I want to know at which pressure the volume per atom of GaHgCl4 (P-1) reaches 24.300 Å³, within 0.400 Å³. I answer this with HSE06+D3 calculations in VASP 6.6.1. The available runs cover 0, 1, 2 and 4 GPa and nothing in between.

The run at 0 GPa comes out at 29.399 Å³. At this point the value was too high, and it is known that pressure lowers the volume per atom. Following that, I tried 1 GPa, which gave 26.649 Å³.

The linear estimate from the last two points is 1.9 GPa. I take 2 GPa as the nearest available setting. It gives 25.173 Å³. The value moved toward the target but not enough, so I try 4 GPa, further along. It gives 23.354 Å³. Neither 2 GPa nor 4 GPa gives a result within the tolerance, although these neighbouring settings bracket the target of 24.300 Å³. 2 GPa is the closer of the two, with 25.173 Å³. If the value changes linearly between them, the target lies at about 3.0 GPa.

All runs described above are listed below in the order I made them.

```
pressure (GPa)	volume per atom (Å³)
0	29.399
1	26.649
2	25.173
4	23.354
```